Selection of a crystal from crystals that contain cadmium by its minimum direct gap

Among 12 crystals that contain cadmium, we look for a minimum direct gap of 1.933 eV, within 0.100 eV, by computing one candidate at a time with HSE06@PBE in GPAW. All calculations use structures that we first relax with r2SCAN. The following table gives the known mean atomic mass of each candidate.

```
candidate     structure  mean atomic mass (u)
Mg2ZnCd3Te6        C222                101.40
Hf4ZnCdO10         Amm2                 65.73
MgCd2HgSe4           Cm                 95.70
Zn3Cd3SeS5         P3m1                 64.39
Mg2Cd3Hg3S8        P222                 77.76
CdPbS2             P3m1                 95.93
Cd2SiGeO6            R3                 42.15
Cd4Te3S              Cm                108.06
MgZnCd3Te4Se       C222                101.63
ZnCd2HgTe4           Pm                125.15
Zn4Cd2Te3S3          Cm                 80.44
Mg2Cd3Sn3O8          C2                 54.37
```

The choice of candidates follows a trend seen in earlier results for crystals that contain cadmium. In these, a higher mean atomic mass usually comes with a smaller minimum direct gap.

Zn4Cd2Te3S3 comes first, with a calculated minimum direct gap of 1.297 eV. The result lies below the target, which points to Hf4ZnCdO10 with its lower mean atomic mass of 65.73 u. It yields 5.307 eV. A linear estimate from the last two results places the target near a mean atomic mass of 78.11 u. The nearest remaining candidate, Mg2Cd3Hg3S8 with 77.76 u, yields 1.865 eV. With this result inside the tolerance, the search identifies this crystal and concludes after three runs.